The question addressed here is which biaxial strain in the (001) plane yields a maximum zone-centre phonon frequency without LO shift of 515.7 cm⁻¹ for TiN (rock salt), within 1.0 cm⁻¹. It is answered by PBE calculations in Quantum ESPRESSO 7.5. Runs are possible at 0, +0.75, +1.5 and +2.25 % only, and no other settings were considered.

A first run at 0 % gives 506.9 cm⁻¹. A value that was too low was obtained at the extreme setting used first, so that only one side of the range was left to be searched. The calculation with +0.75 % gave 515.6 cm⁻¹. Since the deviation from 515.7 cm⁻¹ is within the tolerance, this setting was accepted and the search was terminated after two runs.